Sought is a crystal among 13 crystals of space group P6_3/mmc that contain sulfur whose formation energy lies within 0.0500 eV/atom of -2.0369 eV/atom. Calculations use PBE in the unnamed code, one candidate after another.

Earlier calculations give the following values of mean nearest-neighbour distance for the candidates.

\begin{tabular}{lr}
\hline
candidate & mean nearest-neighbour distance (Å) \\
\hline
CuInS2 & 2.27 \\
LiCuS & 2.44 \\
BaHfS3 & 2.73 \\
GaInS3 & 2.48 \\
TaPbS2 & 2.61 \\
TaInS2 & 2.59 \\
BaVS3 & 2.57 \\
BaSnS3 & 2.75 \\
TaSnS2 & 2.57 \\
MgS2 & 2.28 \\
BaZrS3 & 2.74 \\
LiTaS2 & 2.32 \\
BaS & 3.11 \\
\hline
\end{tabular}

Earlier results for crystals of space group P6_3/mmc that contain sulfur show that those with a larger mean nearest-neighbour distance mostly have a lower formation energy. This guides the choice of the next candidate. The first candidate is BaHfS3, with a formation energy of -1.8095 eV/atom. Above the target: a larger mean nearest-neighbour distance is needed, and BaSnS3, at 2.75 Å, gives -1.0347 eV/atom. The rule of thumb fails for BaSnS3, whose result moved away from the target. Since mean nearest-neighbour distance does not settle it alone, the search goes on. To bring the value down, BaS is taken next, since its mean nearest-neighbour distance is larger (3.11 Å). The result is -2.0362 eV/atom. That matches the target of -2.0369 eV/atom, and the search stops after three runs.